At which pressure does the lattice parameter a of AlGa3O6 (Cm) reach 12.14 Å, within 0.01 Å? Calculations with PBE in CP2K answer this. Calculations are available only at the following settings: 0, 2, 4 and 8 GPa.

A first calculation at 2 GPa yields 12.33 Å.

The value so far is too high. Since pressure usually shortens the lattice parameters, the next run moves to 8 GPa, which gives 12.14 Å.

The search is complete, since the result now meets the target of 12.14 Å within the tolerance. It used two runs.